The strain along [001] under uniaxial stress at which the maximum zone-centre phonon frequency without LO shift of SiGe2Sn (I-42d) attains 368.99 cm⁻¹, to within 0.50 cm⁻¹, is to be determined. For this purpose, calculations are carried out with PBE using CP2K. The settings open to calculation are restricted to -1, 0, +1 and +2 %.

A first calculation is made at 0 %, giving 366.12 cm⁻¹. The result lies below the target, and one run does not indicate the direction of change. A second run is therefore made at +1 %, giving 362.66 cm⁻¹.

A straight line drawn through the last two points meets the target at about -0.8 %. The next run is carried out at the nearest available setting, -1 %, with the result 369.03 cm⁻¹. This is within the tolerance, and the search ends.